**Which of the crystals that contain molybdenum has the wanted volume per atom**

The task is to find which of 11 crystals that contain molybdenum has a volume per atom of 14.2 Å³, within 0.2 Å³. The volume per atom is calculated for one candidate at a time, with r2SCAN in the unnamed plane-wave code. The table below gives the mean atomic mass of each candidate, which is already known.

```
candidate  structure  mean atomic mass (u)
Ta2MoCN2        Amm2                    83
NiMo3          Pm-3n                    87
Mo3AsP2        P-62c                    71
MoSiH2O6         R-3                    22
Ti4Mo4C5          Cm                    49
TiVMoC2          R3m                    44
FeMo       CsCl type                    76
TiNb2Mo3      P4/mmm                    87
Ni4Mo           I4/m                    66
Ta3Mo         P4/mmm                   160
Nb5MoN6        P-6m2                    54
```

For crystals that contain molybdenum, earlier results indicate that the mean atomic mass and the volume per atom mostly rise together, with a higher mean atomic mass going with a larger volume per atom. We let this guide the search.

We start with Ni4Mo and obtain a volume per atom of 11.3 Å³. As this falls short, the next choice is NiMo3, whose mean atomic mass of 87 u is higher, and its result is 14.3 Å³. We have therefore found the crystal in question and can stop here.